The question here is at which biaxial strain in the (0001) plane the effective electron mass of C (P6_3/mmc) reaches 0.376 mₑ, within 0.007 mₑ. We'll answer it with SCC-DFTB calculations in DFTB+ 25.1. The runs are limited to -2, -1, 0, +1 and +2 %, with nothing in between.

At 0 %, the result is 0.509 mₑ. The value is above the target, but one run doesn't tell us which way to move. At +2 % we get 0.516 mₑ. The last change went the wrong way. On the other side, at −2 %, we get 0.375 mₑ. That's within the tolerance of the target, so we can stop here.